### Search for a target defect formation energy in a set of oxygen interstitials

This brief records a search among 10 oxygen interstitials for a defect formation energy of 1.50 eV (tolerance 0.10 eV). Each candidate is calculated in turn with SevenNet at the SevenNet-0 level.

Values of the maximum shift of a host atom, known from earlier calculations, are listed for all candidates below.

```
candidate  crystal structure                                                                   defect  max. shift of a host atom (Å)
Hf2SnC              P6_3/mmc                                         O interstitial, cell of 33 atoms                           0.45
YScSi2O7                  C2                                         O interstitial, cell of 34 atoms                           0.85
Cu4O3               I4_1/amd                                         O interstitial, cell of 29 atoms                           0.24
ScAl3C3             P6_3/mmc                                         O interstitial, cell of 43 atoms                           0.30
AlGa2N3                 Imm2                                         O interstitial, cell of 31 atoms                           0.52
Hf2TiC3                P-3m1                                         O interstitial, cell of 25 atoms                           0.31
AlGa2P3                I-4m2                                         O interstitial, cell of 31 atoms                           0.40
In                       fcc                                         O interstitial, cell of 28 atoms                           0.16
SiC                    I-4m2  O interstitial, +1% biaxial strain in the (001) plane, cell of 33 atoms                           0.33
SnSiO4                  Cmmm                                         O interstitial, cell of 25 atoms                           0.73
```

In earlier results for oxygen interstitials, the maximum shift of a host atom and the defect formation energy mostly rise together, so that a larger maximum shift of a host atom tends to accompany a higher defect formation energy. This informs the choice of candidate. The search starts with the O interstitial in Cu4O3, and the result is 0.95 eV. The last value being too low, the O interstitial in Hf2TiC3 follows, with a larger maximum shift of a host atom of 0.31 Å. It returns 0.00 eV. The value for the O interstitial in Hf2TiC3 runs counter to the rule of thumb, moving away from the target. Maximum shift of a host atom is therefore not the sole guide, and further candidates are considered. Since the value falls short of the target, the next candidate has a larger maximum shift of a host atom. This is the O interstitial in AlGa2N3 (0.52 Å), which yields 1.50 eV. This candidate satisfies the target within the tolerance, which completes the search after three runs.